## Selecting crystals of space group P3m1 that contain carbon by their mean nearest-neighbour distance

We sought the crystal among 10 crystals of space group P3m1 that contain carbon whose mean nearest-neighbour distance is 1.924 Å, within 0.010 Å. The mean nearest-neighbour distance was calculated for one candidate at a time with LDA in the unnamed plane-wave code.

Each candidate is listed below with its known mean atomic mass.

| candidate | mean atomic mass (u) |
|---|---|
| Hf3Nb3C4 | 86 |
| Si3GeSnC3 | 39 |
| TaGeC2 | 69 |
| Nb4CN3 | 53 |
| MoC | 54 |
| HfC | 95 |
| SiC | 20 |
| Mo2GeC | 69 |
| Si4GeC3 | 28 |
| TiSiC2 | 25 |

For crystals of space group P3m1 that contain carbon, earlier results indicate that the mean nearest-neighbour distance is mostly larger where the mean atomic mass is higher. The choice of candidates follows this trend. The first candidate was Mo2GeC, with a mean nearest-neighbour distance of 2.257 Å. With the result above the target, we turned to SiC, whose mean atomic mass of 20 u is lower. It yielded 1.873 Å. A linear estimate from the last two results places the target near a mean atomic mass of 27 u. The closest remaining candidate is Si4GeC3 (28 u), which gave 1.933 Å. It is therefore the crystal that was looked for. The search required three runs.